## Finding the biaxial strain in the (0001) plane that gives HfWSiC (R3m) the wanted volume per atom

At what biaxial strain in the (0001) plane does the volume per atom of HfWSiC (R3m) come to 14.15 Å³ (within 0.02 Å³)? To find out, we ran r2SCAN calculations in VASP 6.6.1. Only a fixed set of settings is available for runs, namely -1.6, -0.8, 0, +0.8 and +1.6 %.

We start at 0 % and get 14.23 Å³.

So far the result is too high. The physics helps here: stretching a crystal usually gives it more volume. Following that, we go to −0.8 %, which gives 14.14 Å³. With that, the result is inside the tolerance and no further runs are needed.